This search goes through 10 crystals that contain carbon looking for a density of 5.437 g/cm³ (tolerance 0.300 g/cm³). Each candidate is calculated on its own, using SCAN+rVV10 in VASP. For guidance, the mean atomic mass of each candidate, already known:

```
candidate  structure  mean atomic mass (u)
KC2           I4/mmm                 21.04
MgCN2           R-3m                 16.08
Ti4C3           Cmmm                 32.50
Zr2Mo2C3N       R-3m                 53.05
Mo4C3           Cmmm                 59.98
Hf5NbC3         P31m                113.49
Se2C          rutile                 56.65
HgCN2           R-3m                 60.15
GeSiC2          P3m1                 31.18
CdHg2C3N6       C2/m                 52.81
```

The choice is guided by earlier results for crystals that contain carbon, where a higher mean atomic mass mostly came with a higher density.

First candidate: GeSiC2, with a density of 4.681 g/cm³. That falls short. Trying a higher mean atomic mass with CdHg2C3N6 (52.81 u) gives 6.423 g/cm³. The linear estimate points to a mean atomic mass of about 40.57 u. Closest among the rest is Ti4C3, with 32.50 u. Result: 4.717 g/cm³. Stopping the search for now, with the target of 5.437 g/cm³ not reached. Based on the rule behind the search and the results in hand, the crystal would need a mean atomic mass in the range 32.50 u to 52.81 u, and none of the remaining candidates is in that range. The closest value came from Ti4C3: 4.717 g/cm³.